This brief looks for the pressure at which W2Si3Ge (Imma) has a lattice parameter b of 9.21 Å, to within 0.01 Å. The calculations use PBE and are run with CP2K. For reference, the available settings are 0, 1.5, 3 and 6 GPa, and no others.

We begin at 0 GPa, which gives 9.24 Å. The current value is too high. From physics, pressure usually shortens the lattice parameters, so the search steps to 1.5 GPa. This gives 9.21 Å. That is close enough to the target of 9.21 Å, and the search stops here.